Among 9 crystals that contain oxygen, one with a density of 4.62 g/cm³ to within 0.20 g/cm³ is sought. Each candidate in turn is calculated with PBEsol in Quantum ESPRESSO.

Below, each candidate is listed with its mean atomic mass, which is already known.

<table>
<tr><th>candidate</th><th>structure</th><th>mean atomic mass (u)</th></tr>
<tr><td>TiV2AgO6</td><td>Cm</td><td>35.36</td></tr>
<tr><td>Co3CuPd4O8</td><td>R-3m</td><td>49.63</td></tr>
<tr><td>CaMgSiCO6</td><td>R3</td><td>20.05</td></tr>
<tr><td>MgZnO2</td><td>R-3m</td><td>30.42</td></tr>
<tr><td>Sc2Sn2O7</td><td>C2/m</td><td>39.94</td></tr>
<tr><td>CoHgPb2O4</td><td>P4/mmm</td><td>92.24</td></tr>
<tr><td>Cs6Br4O</td><td>R-3c</td><td>103.01</td></tr>
<tr><td>KSrZrNbO6</td><td>P4/nmm</td><td>40.68</td></tr>
<tr><td>V2CoO6</td><td>C2/m</td><td>28.53</td></tr>
</table>

Among crystals that contain oxygen, a higher mean atomic mass has mostly gone together with a higher density in earlier results, and the choice of candidates follows this trend.

For TiV2AgO6, the first candidate, the calculated density is 4.39 g/cm³. To raise the value, a crystal with a higher mean atomic mass is needed. Sc2Sn2O7, with 39.94 u, gives 4.62 g/cm³. It is thus the crystal that was looked for.